We looked for the pressure that brings the lattice parameter a of SnGeSiC (Pmm2) to 3.1621 Å, with a tolerance of 0.0070 Å, using r2SCAN in GPAW. The runs were limited to 0, 4, 8, 12 and 16 GPa, so no other settings were available to us.

The first run, at 0 GPa, gives 3.2597 Å. Our current value is too high. From physics we expect that pressure usually shortens the lattice parameters. Following that, we chose 8 GPa, and it gave 3.1806 Å. The direction was right but the step too short. At 16 GPa, further along, the result is 3.1166 Å. A straight line through the last two runs reaches the target at about 10.3 GPa. The nearest setting we can use is 12 GPa, and it gives 3.1470 Å. We could not find a setting that hits 3.1621 Å within the tolerance. It sits between the results of the neighbouring settings 8 GPa and 12 GPa. Of these, 12 GPa comes closest with 3.1470 Å. Drawing a straight line between them suggests the target would be reached at about 10.2 GPa.